## Finding a chosen electron affinity among films with (11-20) faces

This entry searches 11 films with (11-20) faces for one with an electron affinity of 3.086 eV, within 0.080 eV. Each candidate is calculated in turn with PBE in GPAW.

From earlier calculations, the candidates have the following values of band gap.

| candidate | crystal structure | film | band gap (eV) |
|---|---|---|---|
| AlGaSbAs(11-20) | R3m | 10.6 Å | 0.56 |
| AlAs(11-20) | wurtzite | 12.1 Å | 1.57 |
| GaAlP2(11-20) | R3m | 7.8 Å | 1.40 |
| K2HCl(11-20) | R-3m | 6.4 Å | 2.81 |
| ZnHgTeSe(11-20) | R3m | 4.4 Å | 1.75 |
| Sc2Te2Se(11-20) | P-6m2 | 4.4 Å | 0.40 |
| Al2InSb3(11-20) | P3m1 | 4.5 Å | 1.34 |
| SnPb2Se2S(11-20) | P3m1 | 4.3 Å | 1.40 |
| K4ZnP2(11-20) | R-3m | 14.2 Å | 0.46 |
| Ga2PN(11-20) | R3m | 3.6 Å | 2.49 |
| YAlO3(11-20) | R-3c | 5.3 Å | 3.93 |

Earlier results for films with (11-20) faces show that those with a larger band gap mostly have a smaller electron affinity, which helps guide the choice.

The search starts with K2HCl(11-20), which gives 1.078 eV. To bring the value up, a crystal with a smaller band gap is needed. AlGaSbAs(11-20), with a band gap of 0.56 eV, gives 4.285 eV. That is too high, so the next candidate has a larger band gap: ZnHgTeSe(11-20), with 1.75 eV. It gives 3.726 eV. Too high. Moving to a larger band gap, the next choice is Ga2PN(11-20) (2.49 eV), which yields 3.089 eV. So this is the crystal in question, and the search stops after four runs.